To identify which of 10 crystals of space group I4mm reaches a formation energy of −0.554 eV/atom, within 0.060 eV/atom, the candidates are calculated in turn with rev-vdW-DF2 in VASP.

Earlier calculations give the following values of the mean nearest-neighbour distance for the candidates.

```
candidate   mean nearest-neighbour distance (Å)
InAgSi                                     2.87
CuSn3O4                                    2.06
SnPb4Se4S                                  3.02
InCuAg                                     2.76
ZnSnPb2O4                                  2.19
InCuSi                                     2.66
ZnCuSn6O8                                  2.14
InAuSi                                     2.83
La4Sn3PbO4                                 2.64
ZnPb4Se4S                                  2.77
```

For crystals of space group I4mm, a larger mean nearest-neighbour distance has mostly been found together with a higher formation energy. The next candidate is chosen on this basis. The first candidate is CuSn3O4, for which a formation energy of −1.197 eV/atom is obtained. The value lies below the target. The next candidate, ZnSnPb2O4, has a larger mean nearest-neighbour distance (2.19 Å) and yields −1.265 eV/atom. The result for ZnSnPb2O4 moved away from the target, against the rule of thumb, so the mean nearest-neighbour distance is not all that counts. The search is continued. As the value is too low, La4Sn3PbO4 is calculated next, its mean nearest-neighbour distance being larger at 2.64 Å. The result is −2.327 eV/atom. Contrary to the rule of thumb, La4Sn3PbO4 gives a value further from the target, which shows that the mean nearest-neighbour distance is not the only factor. The search goes on. As the value is too low, SnPb4Se4S is calculated next, its mean nearest-neighbour distance being larger at 3.02 Å. The result is −0.565 eV/atom. This crystal matches the target of −0.554 eV/atom, and the search is stopped.